# Adjusting the biaxial strain in the (10-10) plane to set the band gap of AlIn3O6 (R3)

The question here is which biaxial strain in the (10-10) plane brings the band gap of AlIn3O6 (R3) to 3.19 eV within 0.01 eV, and we address it with HSE06@PBE in GPAW. The calculations start from structures that had already been relaxed with PBE. Only the settings -3, -2, -1 and 0 % were available for the calculations, and any answer must be drawn from them.

The first run, at 0 %, gives 3.06 eV. With the first run at a limit of the range and its value too low, the search could move in one direction only. It turned next to -1 %, and the result was 3.12 eV. From the last two runs, a linear estimate puts the target at roughly -2.2 %. At -2 %, the closest setting available, the result is 3.16 eV. The straight line through the two latest points crosses the target at about -2.7 %, and the nearest available setting, -3 %, yields 3.19 eV. This lies within the tolerance, so the search ends here.